## Finding the right biaxial strain in the (110) plane for a chosen band gap in ScBiTeO2 (I4mm)

We look for the biaxial strain in the (110) plane that gives ScBiTeO2 (I4mm) a band gap of 0.865 eV, within 0.009 eV. Each run is a PW91 calculation in Quantum ESPRESSO. A separate method, PBEsol, was used earlier to relax the crystal structures. Runs were possible at a fixed set of settings only. These were -3, -2, -1 and 0 %.

The search begins at 0 %, with a result of 0.685 eV. The search began at an extreme setting. The result came out too low. Only settings on one side can raise it, so -1 % is next. The new value is 0.746 eV.

A linear estimate puts the target at roughly -3.0 %. We try -3 %, the nearest setting, and get 0.862 eV. The target is reached, and the search ends after three runs.